Tuning Si9GeC2 (P3m1) to a target volume per atom by way of the biaxial strain in the (0001) plane

The question is at which biaxial strain in the (0001) plane the volume per atom of Si9GeC2 (P3m1) comes to 19.29 Å³, within 0.03 Å³. It is settled by GFN1-xTB calculations run in tblite. We can run at 0, +0.75, +1.5 and +2.25 %, nothing in between.

Starting at 0 %: 18.69 Å³.

Stretching a crystal usually gives it more volume. With the current value too low, that points to +1.5 %, which gives 19.10 Å³.

By a straight line through the last two points, the target lies at about +2.20 %. The run at +2.25 %, the closest setting available, gives 19.29 Å³.

The search ends with this run, as the result lies within the tolerance.

Table of these runs, chronological:

| strain (%) | volume per atom (Å³) |
|---|---|
| 0 | 18.69 |
| 1.5 | 19.10 |
| 2.25 | 19.29 |